# Finding a crystal with a given formation energy among crystals of four elements

This page records a search among 9 crystals of four elements for a formation energy of −0.64 eV/atom, with a tolerance of 0.08 eV/atom. Each candidate is calculated in turn with SevenNet-l3i5 in SevenNet.

From previous calculations, the mean nearest-neighbour distance of each candidate is as follows.

```
candidate	mean nearest-neighbour distance (Å)
Ni3AgSn2Sb (Cm)	2.5663
Ba3PbS2O10 (Cm)	1.8220
Ni3Pt2RuSi3 (Amm2)	2.3494
MgZn3Cu2O6 (R3)	1.9831
TiTaVSi6 (P2)	2.5235
Cu2HgSnTe4 (Ama2)	2.6654
Sr2Ca2Al6O13 (Fmm2)	1.8926
ScTaPb2S6 (Fm-3m)	2.6389
Ge3SnTe2S2 (Pm)	2.6342
```

Previous results for crystals of four elements point to a trend: a larger mean nearest-neighbour distance mostly comes with a higher formation energy. The search follows this trend.

A first calculation, for Ba3PbS2O10, yields a formation energy of −2.13 eV/atom. Since the value is too low, a crystal with a larger mean nearest-neighbour distance comes next. That is Ni3Pt2RuSi3, at 2.3494 Å, and it yields −0.65 eV/atom. That matches the target of −0.64 eV/atom, and the search stops after two runs.